We search for the pressure that sets the lattice parameter a of NbRu (P4/mmm) to 3.009 Å within 0.002 Å. Each run uses rSCAN in VASP 6.6.1. Calculations are available only at 0, 3, 6 and 12 GPa.

We begin with 0 GPa, which gives 3.051 Å. The result to date is too high. The next step follows from the fact that pressure usually shortens the lattice parameters. Setting 3 GPa gives 3.040 Å.

Fitting a straight line to the last two points gives roughly 11.5 GPa. The nearest setting we can use is 12 GPa. It returns 3.008 Å. This is within the tolerance, so no further run is needed.

The full sequence of runs is summarized below.

| pressure (GPa) | a (Å) |
|---|---|
| 0 | 3.051 |
| 3 | 3.040 |
| 12 | 3.008 |